This page records a search for the thickness of a film with (110) faces that gives Co (fcc) a mean nearest-neighbour distance of 2.352 Å, within 0.002 Å. All runs were made with PBEsol in VASP. Runs can be performed at the following settings only: 3.7, 6.1, 8.6 and 11 Å.

A starting run at 3.7 Å yields 2.300 Å. Too low a value was returned by the first run, made at an extreme setting. This left settings on a single side, of which 8.6 Å was taken next. It gave 2.356 Å. As the target is bracketed by 3.7 Å and 8.6 Å, the run at 6.1 Å is made next. It gives 2.352 Å. Since the tolerance is satisfied, the search stops at this point, after three runs.